## The biaxial strain in the (0001) plane required for a chosen density in SiGe2Pb (P3m1)

The density of SiGe2Pb (P3m1) depends on the biaxial strain in the (0001) plane. We seek the setting that gives 5.986 g/cm³, within 0.010 g/cm³, using calculations with PET-OMAD-S in UPET. Only the settings 0, +1, +2 and +3 % may be used for runs. Intermediate values are not accessible.

Starting at 0 %, we obtain 6.069 g/cm³. As the value found so far is too high and stretching a crystal usually lowers its density, the search continues with +1 %. The result at this setting is 5.981 g/cm³. This agrees with the target within the tolerance, and the search concludes.